**Picking one of the crystals that contain tellurium by its formation energy**

Among 12 crystals that contain tellurium, find one with a formation energy of -1.424 eV/atom (tolerance 0.050 eV/atom). Calculations: PBEsol in GPAW 26.7.0, one candidate per run. The table gives the mean atomic mass, known beforehand for all candidates.

```
candidate     structure  mean atomic mass (u)
Cs2TeCl6          Fm-3m                 67.35
Zn2Hg6Te6SeS        R3m                138.18
TaCuTe3            Amm2                125.46
GaInNiTe4           I-4                107.66
BaFeTeS            Pmm2                 88.21
YAgTeO              R3m                 85.09
CdPbTe2              Cm                143.70
NaAlTeS            Pmm2                 52.41
RbAuTe             Pmma                136.68
MoTe2              Pnnm                117.05
Sn4TeSe2S          C2/m                 99.06
Sn2Pb3Te3SeS         C2                135.29
```

Earlier results for crystals that contain tellurium show that a higher mean atomic mass mostly goes with a higher formation energy, which guides the choice here. First up: Sn2Pb3Te3SeS, giving -0.376 eV/atom. Since the value is too high, the next candidate is Cs2TeCl6, whose mean atomic mass is lower (67.35 u). Result: -1.412 eV/atom. This crystal fits, so the search stops.